For ZrSi2GeO8 (C2/m), we vary the biaxial strain in the (001) plane until the effective hole mass matches 1.572 mₑ to within 0.004 mₑ, calculated with PBE in GPAW 26.7.0. Prior relaxation of the structures used r2SCAN. Only the settings 0, +0.8, +1.6 and +2.4 % are admissible for the calculations.

The search begins at +0.8 %, with a result of 1.546 mₑ. Too low, but a single point leaves the direction open, so a second run follows at +1.6 %. It yields 1.575 mₑ. The result is close enough to the target of 1.572 mₑ, so no further runs are needed. Linear interpolation places exactly 1.572 mₑ at roughly +1.517 %.